The aim is the biaxial strain in the (001) plane at which AlCo (CsCl type) has a mean nearest-neighbour distance of 2.4403 Å, to within 0.0007 Å. Calculations use r2SCAN in the unnamed plane-wave code. Only the settings -1.5, -1, -0.5 and 0 % are available for calculation, and no values in between can be run.

The first run, at 0 %, gives 2.4447 Å. It is known that stretching a crystal usually moves its atoms apart. Because the current value is too high, the next run used −1 % and obtained 2.4352 Å. A straight line through the last two runs reaches the target at about −0.46 %. The nearest available setting, −0.5 %, gives 2.4398 Å. This is within the tolerance. The search is complete after three runs.